This search seeks the biaxial strain in the (0001) plane for which TaNbS4 (P-6m2) has a density of states near the Fermi level of 0.91 states/eV per atom, with a tolerance of 0.01 states/eV per atom. Each run is an LDA calculation performed in GPAW 26.7.0. The calculations were performed on structures that had been relaxed with rVV10 beforehand. Calculations are available only at the following settings: 0, +0.8, +1.6 and +2.4 %.

The initial setting is 0 %. This gives 0.85 states/eV per atom. The first run used the extreme setting, and the value it gave is too low. Only settings on one side of the range remain, so +0.8 % is tried next. It gives 0.88 states/eV per atom. A linear estimate from the two latest runs gives approximately +1.60 %. The nearest available setting is +1.6 %, where the result is 0.91 states/eV per atom. The result lies within the tolerance, so the search is concluded.